Screening crystals that contain antimony for a target mean nearest-neighbour distance

Goal: find one of 10 crystals that contain antimony with a mean nearest-neighbour distance of 2.58 Å, within 0.04 Å. Candidates are calculated one by one with PET-OMat-S in UPET.

For all candidates, the mean atomic mass is known in advance:

| candidate | structure | mean atomic mass (u) |
|---|---|---|
| RbV2SbO6 | I-42m | 41 |
| PbSb2As2O9 | I4/mmm | 53 |
| InSb | I-4m2 | 118 |
| Li6Sb2Se3S3 | P1 | 44 |
| CoSnSb2 | R3m | 105 |
| La2MnSb4 | P-4m2 | 117 |
| Ga4SbAs2P | P1 | 73 |
| WMoSb2 | P-6m2 | 131 |
| LaSb | rock salt | 130 |
| Al6SbN5 | P3m1 | 29 |

Earlier results for crystals that contain antimony show that those with a higher mean atomic mass mostly have a larger mean nearest-neighbour distance. This guides the choice. We start with Al6SbN5. It gives 1.98 Å. The result is below the target. Next is Ga4SbAs2P, whose mean atomic mass is higher, at 73 u. It gives 2.47 Å. This falls short. The next candidate, CoSnSb2, has a higher mean atomic mass of 105 u. Its result is 2.56 Å. This crystal meets the target of 2.58 Å. The search ends here.